A target effective hole mass among crystals that contain gallium

The aim was to find, among 11 crystals that contain gallium, one whose effective hole mass is 1.521 mₑ to within 0.090 mₑ, calculating candidates one after another with mBJ in VASP 6.6.1. The geometries used here come from earlier relaxations with PBEsol. Earlier calculations give the minimum direct gap of each candidate, listed below.

```
candidate   structure  minimum direct gap (eV)
Sc4Al3GaN8         Pm                     1.65
GaAlP2          P-4m2                     2.46
ScGa2InO6          R3                     4.89
YScGaN3          P3m1                     2.66
Al3Ga4As7          P1                     2.03
Ga2BP3          I-4m2                     1.44
Y2AlGaO6        P-6m2                     5.30
AlGaIn2Te6         P1                     1.15
Sc2GaInO6       P-3m1                     4.19
YGaCu2O4        P-3m1                     1.95
AlGaIn2P4         R3m                     1.78
```

Among crystals that contain gallium, a larger minimum direct gap has mostly gone with a larger effective hole mass in earlier results, and this guides which candidate to try.

1. We started with GaAlP2, which gives 0.353 mₑ.
2. The value is below the target, and the next candidate therefore has a larger minimum direct gap. For Sc2GaInO6, with 4.19 eV, the result is 1.091 mₑ.
3. A linear estimate from the last two results points to a minimum direct gap of about 5.20 eV. Among those left, Y2AlGaO6 (5.30 eV) is closest, with a result of 1.473 mₑ.

That is close enough to the target, 1.521 mₑ, and the search ends with this crystal after three runs.